# Setting the transverse strain of TaMoC2 (P4/mmm) by adjusting the strain along [110] under uniaxial stress

The question here is at which strain along [110] under uniaxial stress the transverse strain of TaMoC2 (P4/mmm) reaches −0.35 %, to within 0.03 %. We answer it with PBE calculations in VASP. We can run calculations at -2, -1, +1 and +2 % and at no other settings.

We start at +1 %, which gives −0.17 %. As a crystal that is stretched in one direction usually shrinks across it, and the result so far is too high, +2 % is tried next. It yields −0.33 %. That is within the tolerance, and the search is complete.